Using r2SCAN in the unnamed plane-wave code, candidates from 12 crystals that contain gallium are calculated one after another to find an effective electron mass of 0.073 mₑ, within 0.010 mₑ.

The table below lists the band gap for each candidate, taken from earlier calculations.

```
candidate	structure	band gap (eV)
AlGa2InSbAs3	Pm	0.664
Ga7BN8	Pm	2.660
Ga2BSbAs2	P3m1	0.996
AlGaHgSe4	I-4	1.790
Al2GaB3P6	P3m1	0.685
Sc2Al2Ga2InN7	Imm2	1.806
Ga5InAs6	P3m1	0.474
Ga2In3P5	Imm2	1.318
AlGaInAs3	P3m1	0.638
Al3Ga2InSb6	Pm	0.870
Al5Ga6InSb9As3	Cm	0.625
YSc2Al2GaN6	C2	1.527
```

The choice draws on earlier results for crystals that contain gallium: those with a larger band gap mostly show a larger effective electron mass. The search opens with Ga2In3P5, which gives 0.099 mₑ. This is too high, so a crystal with a smaller band gap is next: Al3Ga2InSb6, with 0.870 eV. It gives 0.075 mₑ. This meets the target: Al3Ga2InSb6 gives 0.075 mₑ, after two runs in all.